Task: find the biaxial strain in the (0001) plane at which the density of ReO3 (P6_322) reached 7.93 g/cm³, within 0.02 g/cm³. Calculations were run with RPBE in VASP. We could run the calculations at -3, -1.5, 0 and +1.5 %, and at no other settings.

A first calculation at 0 % gave 8.09 g/cm³. Result too high. Because stretching a crystal usually lowers its density, the search moved to +1.5 %, which returned 7.93 g/cm³. The result lay within the tolerance, so the search stopped there.